### Finding the pressure that gives ThAu2 (P6/mmm) the right Fermi velocity

The aim here is to find the pressure at which the Fermi velocity of ThAu2 (P6/mmm) reaches 5.104 ×10⁵ m/s, within 0.007 ×10⁵ m/s. Calculations with AM05 in VASP provide the answer. Because runs can only be performed at 0, 1.5, 3, 4.5 and 6 GPa, the question comes down to choosing among these settings.

At 6 GPa, the opening run comes out at 5.151 ×10⁵ m/s. The search began at the edge of the range, where the result turned out too high. That narrowed the options to settings on one side only, and the following run, with 3 GPa, gives 5.091 ×10⁵ m/s.

Since the results at 3 GPa and 6 GPa bracket the target, the search moves to 4.5 GPa, in between them, and obtains 5.125 ×10⁵ m/s. Settings 3 GPa and 4.5 GPa sit next to each other in the available range, and the target of 5.104 ×10⁵ m/s falls between their results. Neither is close enough to count, however. The best that can be offered is 3 GPa, which gives 5.091 ×10⁵ m/s, together with a linear estimate of about 3.6 GPa for where the target would be reached.